The mean nearest-neighbour distance of NaLaTi2O6 (P4/mmm) should come to 2.0685 Å, within 0.0004 Å. I search over the strain along [110] under uniaxial stress, with PET-OMAD-S+D3(BJ) in UPET. My choice is limited to -1.6, -0.8, 0, +0.8 and +1.6 %.

At -1.6 % the result is 2.0609 Å. So far the result is too low. I know that stretching a crystal usually moves its atoms apart. That points to -0.8 %, and there I got 2.0643 Å. A linear estimate gives about +0.19 %. I take 0 %, the nearest setting, and get 2.0678 Å. Right direction, but not far enough. I go on to +0.8 %. It gives 2.0687 Å. This result is within the tolerance, so no further runs are needed.